Which of 13 crystals that contain oxygen has an effective electron mass of 0.535 mₑ, within 0.070 mₑ? Calculations with PBE in VASP are run for one candidate at a time. The table below lists the minimum direct gap for each candidate. These values come from earlier calculations.

| candidate | minimum direct gap (eV) |
|---|---|
| HfGe2SnO8 (I-4) | 2.103 |
| Sr2SiCO6 (R32) | 3.444 |
| TaGaO4 (I4_1/amd) | 3.647 |
| Mg2HfTiO6 (P4mm) | 3.178 |
| CaSn2PbO6 (I-42m) | 1.839 |
| K2WO4 (spinel) | 4.872 |
| GeSnO4 (Pnc2) | 1.068 |
| ZnCdGeO4 (Pmma) | 0.660 |
| La2AlGaO6 (R-3) | 4.423 |
| YTaO4 (P2/c) | 4.384 |
| ScZn3GaO6 (R3m) | 1.149 |
| HfSi3O8 (Cmmm) | 3.351 |
| Ba3MgP2O (P4/mmm) | 0.693 |

Among crystals that contain oxygen, the minimum direct gap and the effective electron mass mostly rise together, according to earlier results. The search uses this relation. The search starts with Ba3MgP2O, which gives 0.218 mₑ. Since the result is too low, a candidate with a larger minimum direct gap is chosen. ScZn3GaO6 has a minimum direct gap of 1.149 eV and gives 0.221 mₑ. The target lies above this value. The next crystal should have a larger minimum direct gap, and CaSn2PbO6, at 1.839 eV, is chosen. Its result is 0.393 mₑ. The last two results define a straight line that meets the target at a minimum direct gap near 2.409 eV. The candidate HfGe2SnO8, with 2.103 eV, comes closest. The calculation gives 0.260 mₑ. With HfGe2SnO8, the value moved away from the target instead of toward it. The minimum direct gap does not account for everything. The search is continued. Since the result is too low, a candidate with a larger minimum direct gap is chosen. Mg2HfTiO6 has a minimum direct gap of 3.178 eV and gives 0.503 mₑ. This crystal meets the target of 0.535 mₑ within the tolerance. Five runs were needed in total.